## Controlling the Fermi velocity of SrAu2 (P6/mmm) by biaxial strain in the (0001) plane

For SrAu2 (P6/mmm), we seek the biaxial strain in the (0001) plane at which the Fermi velocity comes to 8.135 ×10⁵ m/s within 0.010 ×10⁵ m/s, using PBE calculations in GPAW 26.7.0. Calculations are available only at -1.5, -1, -0.5 and 0 %, so the answer must be chosen from these settings.

The search begins at -1.5 % with a value of 7.969 ×10⁵ m/s.

The opening run, at the outermost setting, returned a value that is too low. The remaining candidates all lie on one side of it, so -0.5 % follows, with a result of 8.101 ×10⁵ m/s.

Still short of the target, the search continues in the same direction at 0 %, which yields 8.155 ×10⁵ m/s.

The search ends without a match. Neighbouring settings -0.5 % and 0 % give results on either side of 8.135 ×10⁵ m/s, neither within the tolerance. Of the two, 0 % comes closest with 8.155 ×10⁵ m/s. Interpolating linearly between them gives about -0.19 % for the target.